Which of the crystals that contain oxygen has the wanted elastic constant C44

Which of 14 crystals that contain oxygen has an elastic constant C44 of 66.5 GPa, within 4.0 GPa? The elastic constant C44 is calculated with MACE-MPA-0 in MACE 0.3.16, one candidate at a time. Earlier calculations give the formation energy of each candidate:

| candidate | formation energy (eV/atom) |
|---|---|
| KYHf2O6 (Fm-3m) | -3.2138 |
| Li2BiSbO6 (R3) | -1.5912 |
| NaNdZr2O6 (Fm-3m) | -3.0822 |
| Ba2NbBiO6 (P4/mmm) | -2.4737 |
| BaCu2GeO4 (P-3m1) | -1.1295 |
| BaSO4 (F-43m) | -2.2875 |
| CeAsO (P4/nmm) | -2.1858 |
| SrTi2SnO6 (Fm-3m) | -2.8306 |
| Ba2Zr3SnO9 (P4/mmm) | -3.0587 |
| LuScGa2O6 (P-3m1) | -2.8877 |
| Ba3Hf2SnO9 (P4/mmm) | -3.1303 |
| ScBO3 (R-3c) | -3.1795 |
| SrO (rock salt) | -2.8589 |
| SiPbB2O6 (R-3) | -2.3942 |

Earlier results for crystals that contain oxygen suggest that a higher formation energy usually comes with a lower elastic constant C44. The search uses this.

Starting with Ba2Zr3SnO9 gives 27.8 GPa.

The last result is too low. A lower formation energy points to KYHf2O6 (-3.2138 eV/atom), which gives 67.5 GPa.

A match. Search finished after two runs.